## The biaxial strain in the (001) plane at which Al2B3N5 (C2) reaches the wanted density

In this part we want to find the biaxial strain in the (001) plane at which the density of Al2B3N5 (C2) reaches 3.52 g/cm³, within 0.01 g/cm³. To answer this we ran calculations with PET-OMAD-S in UPET 0.3.1. The calculations could be done at -3, -1.5, 0, +1.5 and +3 % only.

The run at 0 % comes out at 3.45 g/cm³. Since stretching a crystal usually lowers its density and our value was too low, it made sense to try -3 % next. That run gave 3.60 g/cm³. The linear estimate from the last two runs is about -1.4 %. We used -1.5 %, the nearest available setting, which gives 3.52 g/cm³. This meets the target of 3.52 g/cm³ within the tolerance, which ends the search.